Which of these 8 crystals that contain selenium has an effective electron mass of 0.34 mₑ, within 0.01 mₑ? I calculate the effective electron mass one candidate at a time, with PBEsol+U in VASP 6.6.1. I start from the minimum direct gaps calculated earlier for each candidate.

| candidate | structure | minimum direct gap (eV) |
|---|---|---|
| Pb2SeS | P3m1 | 1.05 |
| Mg3Zn3SeS5 | P3m1 | 2.08 |
| Zn2TeSe | P3m1 | 0.80 |
| Mg4CdSe4S | Imm2 | 2.05 |
| Cd3SnSe2S2 | P3m1 | 0.86 |
| BeCd3Se2S2 | P3m1 | 0.98 |
| ZnAlPSe | R3m | 2.17 |
| MgCd3Se2S2 | P3m1 | 1.03 |

Among crystals that contain selenium, a larger minimum direct gap has mostly gone with a larger effective electron mass in earlier results. This guides my choice.

1. I begin with Mg4CdSe4S and get an effective electron mass of 0.18 mₑ.
2. Too low a result was obtained, and the next candidate, ZnAlPSe, was picked for its larger minimum direct gap of 2.17 eV. Its result is 0.35 mₑ.

This crystal meets the target. Done after two runs.